We ask at which biaxial strain in the (0001) plane the volume per atom of Ni3SnPbS2 (R-3m) reaches 17.71 Å³, within 0.01 Å³, and answer with SevenNet-l3i5 calculations in SevenNet. Runs are available at -1.2, 0, +1.2 and +2.4 % and at no other setting.

At 0 %, the first calculation yields 17.53 Å³. With the value too low, the study turns to the side that the physics favours, because stretching a crystal usually gives it more volume. It runs +2.4 % and obtains 17.71 Å³. With this the search reaches 17.71 Å³ within the tolerance and stops.